Tuning the volume per atom of ScSb (rock salt) through the pressure

The pressure is varied until the volume per atom of ScSb (rock salt) lies within 0.070 Å³ of 24.012 Å³. The volume per atom is obtained with PBEsol in VASP. Only the settings 0, 1.5, 3 and 4.5 GPa are available for calculation.

At 0 GPa, the first run yields 24.504 Å³.

The last result was too high. The relevant physical fact is that pressure lowers the volume per atom. Accordingly, 1.5 GPa was chosen next. This run gave 24.018 Å³.

This is within the tolerance. The search is complete.